This search looks for an elastic constant C44 of 14 GPa, within 2 GPa, among 16 crystals of space group P3m1. Each candidate is calculated in turn with PET-OMAD-S in UPET 0.3.1.

Known values of the mean nearest-neighbour distance, from earlier calculations, are listed for each candidate in the table.

| candidate | mean nearest-neighbour distance (Å) |
|---|---|
| Ga2InSb3 | 2.674 |
| BeCd2TeSe2 | 2.457 |
| ScCuS2 | 2.320 |
| Ga2InBi2Sb | 2.722 |
| MgZn2O3 | 1.970 |
| YGaBiN3 | 2.299 |
| Ga3Sb2As | 2.548 |
| Si2SnPb | 2.620 |
| Ga6SbAs2P3 | 2.401 |
| BaGaSiH | 2.127 |
| Mg2Zn3CdSe5S | 2.478 |
| GaInAsP3 | 2.409 |
| Si5Ge2SnC4 | 1.981 |
| Mg3Te2Se | 2.675 |
| HfTi2Mo3N6 | 2.151 |
| CaGeBH | 1.723 |

Earlier results for crystals of space group P3m1 show that a larger mean nearest-neighbour distance mostly goes with a lower elastic constant C44. This trend guides the choice of candidates.

The first candidate is HfTi2Mo3N6. Its elastic constant C44 comes out as 197 GPa. This exceeds the target. The next candidate has a larger mean nearest-neighbour distance. We choose Ga2InBi2Sb, with 2.722 Å, which yields 15 GPa. This lies within the tolerance, so this crystal is the one looked for.